We seek, among 12 films with (100) faces, one whose minimum direct gap is 3.1 eV within 0.1 eV, calculating the minimum direct gap of one candidate at a time with PBE in VASP.

The mean nearest-neighbour distance of each candidate is known from earlier calculations:

\begin{tabular}{lrrr}
\hline
candidate & crystal structure & film & mean nearest-neighbour distance (Å) \\
\hline
MgZnO2(100) & C2/m & 6.4 Å & 2.1218 \\
SiO2(100) & rutile & 14.8 Å & 1.7575 \\
Ga3BiAs2(100) & I-4m2 & 8.5 Å & 2.5311 \\
Ga5Sb2As2P(100) & Imm2 & 6.3 Å & 2.4840 \\
LaLuS3(100) & P2\_1/m & 20.6 Å & 2.7079 \\
Te5Se(100) & P2 & 17.4 Å & 2.7493 \\
Al2GaAs3(100) & I-4m2 & 10.0 Å & 2.4666 \\
AlIn4P5(100) & Imm2 & 4.1 Å & 2.4358 \\
Pb5Se2S3(100) & Imm2 & 8.6 Å & 2.7844 \\
BaCdSbF(100) & P4/nmm & 4.6 Å & 2.6885 \\
Na4ZrCO6(100) & C2 & 14.0 Å & 1.8256 \\
Sr2TiSnO6(100) & I4/m & 5.7 Å & 2.0259 \\
\hline
\end{tabular}

The choice is guided by earlier results for films with (100) faces, in which those with a larger mean nearest-neighbour distance mostly have a smaller minimum direct gap.

For Ga3BiAs2(100), the first candidate, the minimum direct gap is 0.2 eV. Below the target, so the choice moves to a smaller mean nearest-neighbour distance. SiO2(100) (1.7575 Å) gives 4.5 eV. Estimate (straight line, last two results): mean nearest-neighbour distance of 2.0094 Å. Remaining candidate closest to it: Sr2TiSnO6(100), 2.0259 Å. Result: 3.0 eV. This meets the target of 3.1 eV, so the search ends with this crystal.